## Number of layers and the band gap of SnSe2 (CdI2 type)

Target: a band gap of 0.926 eV within 0.003 eV for SnSe2 (CdI2 type). Variable: number of layers. Calculations: r2SCAN+rVV10, VASP 6.6.1. Before these calculations, the structures had been relaxed with PBE+D3(BJ). The admissible settings are 1, 2, 3 and 4 layers, and no others.

First result, at 3 layers, is 0.919 eV.

The value is too low. One run does not give the direction, so a second run follows at 1 layer: 1.039 eV.

Bracket: 1 layer to 3 layers. Run inside it, at 2 layers: 0.927 eV.

The target is 0.926 eV, and this result is within the tolerance. Total: three runs.